The aim here is to find at which thickness of a film with (010) faces the mean nearest-neighbour distance of Ga (Cmce) comes to 2.5989 Å, within 0.0040 Å. I answer this with PBEsol calculations in GPAW. Calculations can be carried out only at the following settings: 3.8, 7.6, 11.5 and 15.3 Å.

My first run used 7.6 Å and gave a value of 2.6277 Å. The result is too high, but one point cannot show the direction of change, so I added a run at 11.5 Å. This gave 2.5978 Å. This is close enough to 2.5989 Å to fall within the tolerance, so no further runs were needed.